Objective: a mean nearest-neighbour distance of 2.5023 Å ± 0.0200 Å among 12 crystals of three elements. Method: PET-OMat-S in UPET 0.3.1, one candidate per run.

The mean atomic mass is already known for all candidates and is listed as follows.

```
candidate	structure	mean atomic mass (u)
SiSn2C	Pmn2_1	69.4
CdCu3S4	P3m1	53.9
MgFeSe2	Cm	59.5
HfSi5N8	Pm	30.8
Si5Ge2C	Pmm2	37.2
Al3Ni2Pt	P4/mmm	65.6
Y2Sc3N5	Immm	38.3
GdMg2Ni9	R-3m	61.2
CdHg5Te6	C2	156.7
Mg3Ga2N4	C2/c	29.8
NaCo4Sb12	Im-3	101.2
HfWN2	P-6m2	97.6
```

The choice of candidates follows a trend seen earlier for crystals of three elements. Where the mean atomic mass is higher, the mean nearest-neighbour distance is mostly larger as well. HfSi5N8 is calculated first and gives 1.7603 Å. Since the result is below target, CdHg5Te6 is chosen for its higher mean atomic mass of 156.7 u. It gives 2.7442 Å. The result is too high. NaCo4Sb12, with a lower mean atomic mass (101.2 u), follows and gives 2.6059 Å. A straight line through the last two results puts the target at a mean atomic mass of about 59.6 u. Of the remaining candidates, MgFeSe2 (59.5 u) is nearest. It gives 2.5011 Å. The value agrees with 2.5023 Å within tolerance, which identifies this crystal as the one being searched for.